Search over biaxial strain in the (100) plane for a target maximum zone-centre phonon frequency without LO shift in LiH2ClO (Cmcm)

This search looks for the biaxial strain in the (100) plane at which LiH2ClO (Cmcm) has a maximum zone-centre phonon frequency without LO shift of 3396 cm⁻¹, within 1 cm⁻¹. Each run uses PET-OMat-S in UPET. Runs are available only at -0.75, 0, +0.75 and +1.5 %.

The search starts at 0 %. The result is 3399 cm⁻¹. This is too high. One run does not show which way to go, so a second run is made at -0.75 %. It gives 3396 cm⁻¹. This value lies close enough to the target of 3396 cm⁻¹. The search is complete.